The task: find the share of Zn replaced by Cd that gives ZnO (wurtzite) a Debye temperature of 243 K, within 7 K. We calculate with CHGNet 0.3.0 in the chgnet package. We can run the calculation only at 0, 33.3, 50, 83.3 and 100 %.

The first run, at 100 %, gives 205 K.

With the first run placed at the extreme end of the range and its result too low, the search could only move in one direction. 50 % was therefore tried next, giving 281 K.

The last two runs give a linear estimate of about 75 %. We choose 83.3 %, the closest setting, and find 246 K.

This lies within the tolerance of the target, so the search ends.